To find a crystal among 11 single layers whose electron affinity is 4.95 eV, within 0.20 eV, we run LDA calculations in SIESTA 5.4.2 for one candidate at a time. Before these calculations, all structures were relaxed with rev-vdW-DF2. The table below lists the band gap of each candidate, taken from earlier calculations.

| candidate | band gap (eV) |
|---|---|
| HfSnO3 | 3.407 |
| GeBi2Te4 | 1.004 |
| MoS2 | 1.750 |
| MnGeP2Se6 | 0.726 |
| BaSnF4 | 4.335 |
| MoTe2 | 1.117 |
| CdNi2Br6 | 0.666 |
| CrBr3 | 1.341 |
| PbC2O4 | 2.907 |
| WO2F2 | 2.219 |
| NiPO3 | 0.457 |

Earlier results help here. Among single layers, those whose band gap is larger mostly have an electron affinity that is smaller, and this guides the choice.

Starting with BaSnF4, we obtain 1.34 eV. The result is too low. Following the rule of thumb, we pick MoS2, which has a smaller band gap of 1.750 eV, and obtain 4.36 eV. Following a straight line through the previous two results leads to a band gap of about 1.245 eV, so the next candidate is CrBr3, at 1.341 eV. It gives 4.95 eV. That settles the search: this crystal is the one that was looked for.